In this example we search 10 crystals of space group Imm2 that contain phosphorus for one with a Debye temperature of 409.0 K, within 9.0 K. Each candidate's Debye temperature is calculated in turn with PET-OMat-S in UPET. The table below lists the mean atomic mass of each candidate, which is already known.

```
candidate	mean atomic mass (u)
GaIn4Sb2P3	87
Al3As2P	44
Ga3Sb2P	81
Al3Sb2P	59
Al5As4P	47
In3As2P	88
Nb2AsP	73
In3Sb2P	103
NbVP2	51
Ga5P4N	49
```

Among crystals of space group Imm2 that contain phosphorus, a higher mean atomic mass has mostly gone with a lower Debye temperature in earlier results, and this helps us decide what to try next.

The first candidate is GaIn4Sb2P3. Its Debye temperature comes out as 247.2 K. That falls short of the target, so we choose a candidate with a lower mean atomic mass, namely Al3Sb2P at 59 u. The calculation gives 331.7 K. The result is below the target, so the next candidate should have a lower mean atomic mass. We choose Al3As2P, with 44 u, and get 420.1 K. A straight line through the last two results puts the target at a mean atomic mass of about 46 u. Of the crystals left, Al5As4P comes nearest, with 47 u, and it gives 405.5 K. That is close enough to the target of 409.0 K, so the search ends with this crystal.